## Selection of crystals of space group C2/m with a given band gap

The aim is to find, among 14 crystals of space group C2/m, one with a band gap of 2.589 eV within 0.200 eV. Candidates are calculated one after the other with PBEsol in SIESTA. The following table gives each candidate with its formation energy, taken from earlier calculations.

<table>
<tr><th>candidate</th><th>formation energy (eV/atom)</th></tr>
<tr><td>TiNbMo2</td><td>-0.08</td></tr>
<tr><td>Pb3Te2Se</td><td>-0.46</td></tr>
<tr><td>La2Si2O7</td><td>-3.21</td></tr>
<tr><td>Hf2In2O7</td><td>-2.57</td></tr>
<tr><td>Cr2CuO3</td><td>-1.31</td></tr>
<tr><td>Na2MgSnSe4</td><td>-0.96</td></tr>
<tr><td>Ni4Pd</td><td>0.04</td></tr>
<tr><td>SnPb4Te4S</td><td>-0.42</td></tr>
<tr><td>Na2CoPbO4</td><td>-1.23</td></tr>
<tr><td>CoNi5</td><td>0.00</td></tr>
<tr><td>SrCaCd4P4</td><td>-0.62</td></tr>
<tr><td>CsRbLi4Cl6</td><td>-2.07</td></tr>
<tr><td>LuScFe4O8</td><td>-2.10</td></tr>
<tr><td>SiGeSn2O8</td><td>-1.83</td></tr>
</table>

The choice is guided by earlier results for crystals of space group C2/m, in which a higher formation energy mostly coincides with a smaller band gap.

We start with Ni4Pd, which gives 0.000 eV. The value is too low, so we turn to Cr2CuO3, whose formation energy is lower at -1.31 eV/atom. Its result is 0.191 eV. Being below the target, this calls for a lower formation energy. La2Si2O7, at -3.21 eV/atom, gives 4.548 eV. A linear estimate from the last two results places the target near a formation energy of -2.36 eV/atom. The closest remaining candidate is Hf2In2O7, at -2.57 eV/atom, with 2.612 eV. With a result inside the tolerance, this is the crystal sought, found after four runs.